Using LDA in GPAW, I searched for the pressure that brings the lattice parameter c of Hf (hcp) to 4.937 Å, within 0.003 Å. The settings are limited to 0, 1.5, 3, 4.5 and 6 GPa, so any run has to use one of them.

The first run, at 0 GPa, gave 4.952 Å. The current value is too high. Pressure usually shortens the lattice parameters, so I chose 1.5 GPa as the next setting. It gave 4.935 Å.

Since this lies within the tolerance, no further runs were needed. The search took two runs in total. Interpolating between the runs, I estimate that exactly 4.937 Å would be reached at about 1.32 GPa.